What we set out to find was the pressure that brought the band gap of GaInN2 (P3m1) to 1.40 eV within 0.01 eV, using HSEsol calculations in VASP 6.6.1. The geometries came from an earlier relaxation with PBE. Only the settings 0, 2, 4, 6 and 8 GPa are admissible for the calculations.

At 2 GPa, the starting point, the calculation gave 1.29 eV. Since the result was too low and one run said nothing about the direction, the next run went at 4 GPa. It came out at 1.35 eV.

From the last two runs, a linear estimate gave about 5.7 GPa. We could not run exactly there, so we took 6 GPa and got 1.40 eV. That fell inside the tolerance, and we were done after three runs.